For YAlO3 (R-3c), the strain along [0001] under uniaxial stress that gives a minimum direct gap of 5.05 eV, within 0.01 eV, is sought here with LDA in FLEUR MaX-R8.1. Relaxation of the structures had been done with PBEsol in advance. Calculations can be carried out only at the following settings: -3.6, -2.4, -1.2 and 0 %.

A first run at −2.4 % yields 4.94 eV. The result lies below the target, but one run cannot tell which way to move. At 0 %, the second run gives 5.08 eV. Since the results at −2.4 % and 0 % bracket the target, −1.2 % is tried next and gives 5.03 eV. No setting meets the tolerance. The target of 5.05 eV lies between the results for −1.2 % and 0 %, which are neighbouring settings, but neither result is close enough. The closest is −1.2 %, with 5.03 eV. A straight line between the two results reaches the target at about −0.7 %.